This search asks which of 11 crystals that contain palladium has a Grüneisen parameter of 2.162, within 0.020. We calculate the Grüneisen parameter with PBEsol in VASP, one candidate at a time.

The following table lists the bulk modulus for each candidate, taken from earlier calculations.

| candidate | structure | bulk modulus (GPa) |
|---|---|---|
| PdAs2 | Pa-3 | 129.34 |
| LiPd2Si | Heusler | 159.44 |
| Li3ScPd4 | Im-3m | 96.58 |
| CaPd2Ge2 | I4/mmm | 98.99 |
| Be5Pd | F-43m | 153.35 |
| HfPd2 | I4/mmm | 180.92 |
| CaPd2 | cubic Laves | 109.30 |
| Sc2NiPdSb2 | P-4m2 | 112.91 |
| NbPd2 | Immm | 222.89 |
| HfInPd2 | Heusler | 165.32 |
| LiPd | CsCl type | 86.70 |

For crystals that contain palladium, earlier results link a higher bulk modulus to a larger Grüneisen parameter in most cases, and the choice of the next candidate follows this trend.

For CaPd2, the first candidate, the calculation yields 1.734. Too low, so we choose HfInPd2, whose bulk modulus is higher at 165.32 GPa. Its result is 2.446. The last two results, joined by a straight line, point to a bulk modulus of about 142.97 GPa. Of the candidates left, Be5Pd lies closest with 153.35 GPa. It gives 1.527. From a straight line through the last two points, the target lies at a bulk modulus near 161.62 GPa. The nearest remaining crystal, LiPd2Si at 159.44 GPa, returns 2.161. This is the crystal the search looks for, so the search stops.